## How to find the biaxial strain in the (001) plane that gives YGaN2 (P-4m2) a wanted effective hole mass

Using r2SCAN in GPAW 26.7.0, we calculate the effective hole mass of YGaN2 (P-4m2) at several settings of the biaxial strain in the (001) plane, looking for the one that gives 1.330 mₑ within 0.006 mₑ. Runs are available at -3, -2, -1 and 0 % and at no other settings.

To begin, we try 0 %. The result is 1.420 mₑ.

The value from the first run, made at the end of the range, is too high. The remaining settings all lie on one side, so -2 % comes next. It yields 1.350 mₑ.

Drawing a straight line through the last two results, we expect the target near -2.6 %. We run at -3 %, the closest setting we can use, and get 1.318 mₑ.

None of the available settings gives a result within the tolerance. The target of 1.330 mₑ falls between the results for -3 % and -2 %, which are neighbours. The closest is -3 %, with 1.318 mₑ. Linear interpolation between the two results suggests the target would be met at about -2.6 %.